To establish the strain along [0001] under uniaxial stress at which the minimum direct gap of Cd2SeS (P3m1) equaled 0.45 eV to within 0.01 eV, a series of WC calculations was run in Elk. All calculations used structures previously relaxed with PBE. Only the settings 0, +1, +2 and +3 % were available for the calculations.

The first run, at +3 %, gave 0.40 eV.

Since the opening run at an outermost setting fell short of the target, the search continued on the one remaining side, with +2 %, which yielded 0.45 eV.

This value fell within the tolerance, so the search was concluded after two runs.